The question considered here is which pressure brings the volume per atom of Ni2SBr2O (Pmm2) to 17.69 Å³, to within 0.09 Å³. It is answered by calculations in VASP with rev-vdW-DF2. Runs were possible at 0, 1.5, 3 and 4.5 GPa only, and the discussion below is confined to these settings.

As a starting point, the calculation at 0 GPa gives 18.49 Å³. At 1.5 GPa, the calculation gives 17.73 Å³. This setting was selected because the preceding value was too high and because pressure lowers the volume per atom. This is sufficiently close to the target value of 17.69 Å³, and the search ends here.